Which of 11 crystals that contain gallium has a band gap of 3.5 eV, within 0.1 eV? I calculated the band gap with LAK in VASP, one candidate at a time.

Here is the mean nearest-neighbour distance of each candidate, as found in earlier calculations.

```
candidate,mean nearest-neighbour distance (Å)
GaIn3N4 (P-43m),2.073
Ga2InN3 (Imm2),2.001
ScGaN2 (P3m1),2.009
GaInSb2 (P-4m2),2.779
GaAlP2 (P-4m2),2.381
Al2GaInN4 (Pm),1.931
Ga4SbP3 (Amm2),2.429
GaAlN2 (P-6m2),1.917
GaBP2 (P-4m2),2.133
AlGaIn2N4 (P3m1),2.011
GaAlN2 (R3m),1.912
```

Earlier results offer a useful hint for crystals that contain gallium. Those with a larger mean nearest-neighbour distance mostly have a smaller band gap, so I chose with that in mind.

I started with Ga4SbP3, which gives 0.5 eV. That is too low, so next comes a crystal with a smaller mean nearest-neighbour distance: GaAlN2 (R3m), with 1.912 Å. It gives 3.5 eV. So this is the crystal the search was meant to find.